Matching a specified Young's modulus among crystals that contain titanium

Target: Young's modulus of 186.8 GPa, tolerance 10.0 GPa. Candidates: 12 crystals that contain titanium. Method: PET-OMAD-S. Program: UPET. Calculations are made one candidate at a time. Table: volume per atom of each candidate, taken from earlier calculations.

| candidate | structure | volume per atom (Å³) |
|---|---|---|
| HfTiSiGe | Pmm2 | 16.4 |
| Ti3TaGe2 | I4mm | 15.8 |
| HfTi2N3 | Immm | 10.1 |
| TiTaSi2Ge2 | F222 | 14.9 |
| TiAlGa | I4_1md | 15.3 |
| TiTaNb2Al8 | Cm | 15.8 |
| Ti3Al4Pt | Pm | 15.3 |
| ZrTiC2 | P4/mmm | 11.4 |
| TiW2SnS8 | C2/m | 19.8 |
| ZrTi5N6 | C2/m | 9.7 |
| Ti3WSi4 | Pmm2 | 14.5 |
| Ti2MoCN2 | I4/mmm | 9.6 |

In earlier results for crystals that contain titanium, crystals with a larger volume per atom mostly had a lower Young's modulus, and this is used to direct the search. Starting with TiAlGa, the calculation yields a Young's modulus of 163.5 GPa. The value is too low. Ti3WSi4, with its smaller volume per atom of 14.5 Å³, is calculated next and yields 191.8 GPa. This is the crystal that was looked for. No further candidates are examined.